**Candidates among crystals of three elements for a required formation energy**

Calculations with r2SCAN in VASP were performed for one candidate at a time, in order to identify among 12 crystals of three elements one whose formation energy is −2.151 eV/atom, within 0.080 eV/atom. Earlier calculations have provided the mean nearest-neighbour distance for each candidate. These values are given below.

```
candidate	structure	mean nearest-neighbour distance (Å)
ScIn3C3	P-6m2	2.170
SrTaO3	I4/mcm	2.166
NiPtSi4	R-3m	2.364
NiIrSi4	P4/mmm	2.368
CuAuSn2	P3m1	2.664
HfPt7Si8	Pm	2.437
BaAg2Se2	P-3m1	2.857
AlMoN2	Pmma	2.061
ScGaN2	C2/m	2.139
NaCuO2	Cmcm	1.947
VSiGe	Fdd2	2.502
WMoO6	Cmm2	1.774
```

The selection was guided by earlier results for crystals of three elements, in which a larger mean nearest-neighbour distance is mostly accompanied by a higher formation energy.

1. A value of −0.225 eV/atom was obtained for the first candidate, VSiGe.
2. The target having been exceeded, NaCuO2 was chosen for its smaller mean nearest-neighbour distance of 1.947 Å. Its calculation gave −1.168 eV/atom.
3. As the value exceeded the target, WMoO6, whose mean nearest-neighbour distance is smaller at 1.774 Å, was calculated next and gave −2.205 eV/atom.

The calculation for WMoO6 gave −2.205 eV/atom, which satisfies the target of −2.151 eV/atom, after three runs in total.